Using PBEsol in VASP 6.6.1, candidates from 12 crystals that contain nitrogen are calculated one after the other until one has an effective electron mass within 0.020 mₑ of 0.411 mₑ.

Minimum direct gaps for each candidate, from earlier calculations:

```
candidate   structure  minimum direct gap (eV)
Ga2B3N5            Cm                    3.613
Li4PC2N3         Amm2                    2.104
Si11GeN16          P1                    4.361
Sc2Al2InN5     I4/mmm                    0.713
YAlN2           P-4m2                    2.168
Sc2AlGa3N6       P3m1                    1.791
Sc2InN3          P3m1                    1.683
Al2InN3         I-4m2                    1.721
HfSiGeN4           Cm                    0.415
Sn3N4           Fd-3m                    0.469
YGa2InN4          I-4                    1.585
SiGePbN4           Pm                    0.476
```

Earlier results for crystals that contain nitrogen show that those with a larger minimum direct gap mostly have a larger effective electron mass. This guides the choice among the candidates. Starting with Sn3N4, the result is 0.090 mₑ. Too low. Next is Li4PC2N3, which has a larger minimum direct gap (2.104 eV), giving 0.711 mₑ. A linear estimate from the last two results places the target near a minimum direct gap of 1.314 eV. The closest remaining candidate is YGa2InN4 (1.585 eV), which gives 0.202 mₑ. The linear estimate from the last two results is a minimum direct gap of about 1.798 eV. Of the crystals left, Sc2AlGa3N6, at 1.791 eV, is nearest, and it gives 0.415 mₑ. That matches the target within tolerance, and the search ends with this crystal.